Which of 10 crystals of three elements has a minimum direct gap of 5.68 eV, within 0.20 eV? We calculate the minimum direct gap for one candidate at a time, with r2SCAN in VASP. The table below shows the formation energy for each candidate, taken from earlier calculations.

| candidate | formation energy (eV/atom) |
|---|---|
| ZrSi2C3 (P3m1) | -0.1474 |
| MgHgO2 (R-3m) | -1.7035 |
| GaInF6 (R-3) | -2.8563 |
| Zn3SeS2 (P6_3mc) | -0.9230 |
| Ag2PbO2 (I4_1/amd) | -0.4899 |
| CsLi2Sb (Heusler) | -0.4491 |
| Mg3ZnO4 (P4/mmm) | -2.6707 |
| AlGaS2 (I4/mcm) | -0.8328 |
| Ca2SnO4 (I4/mmm) | -2.6183 |
| LuNiSb (half-Heusler) | -0.9641 |

For crystals of three elements, earlier results link the two properties: when the formation energy is higher, the minimum direct gap is mostly smaller. We choose candidates with this in mind. The first candidate is CsLi2Sb. Its minimum direct gap comes out as 1.55 eV. The value falls short. We choose GaInF6, whose formation energy of -2.8563 eV/atom is lower. The calculation yields 5.58 eV. This is the crystal we are looking for, so the search ends.